The question was at which biaxial strain in the (001) plane the minimum direct gap of Si3Ge3N8 (Pm) reached 3.38 eV, within 0.02 eV. We answered it with revPBE calculations in SIESTA. A prior relaxation with PBEsol supplied the crystal structures. Runs were possible only at 0, +0.75, +1.5 and +2.25 %.

We started at +0.75 %. The result was 3.48 eV. The value lay above the target. One run could not tell us which way to move. At +1.5 %, we got 3.37 eV.

This was within the tolerance. The search stopped. Interpolating between the runs, exactly 3.38 eV would have been reached at about +1.432 %.